Which thickness of a film with (101) faces gives Al2Cu (I4/mcm) a mean nearest-neighbour distance of 2.495 Å, within 0.002 Å? We answer this with optB88-vdW calculations in CP2K. We treat the settings as a discrete list: 3.7, 5.6, 7.5 and 9.4 Å. A run at any value outside this list is not possible.

A first calculation at 9.4 Å gives 2.531 Å.

Our first choice is the setting at one end of the range, and the result is too high. Only one side is left to search. We continue with 7.5 Å, which gives 2.528 Å.

That brings us closer without reaching the target. We go further, to 5.6 Å, which gives 2.500 Å.

We are moving toward the target, but too slowly. A run further on, at 3.7 Å, gives 2.495 Å.

This is within the tolerance, so the search stops here.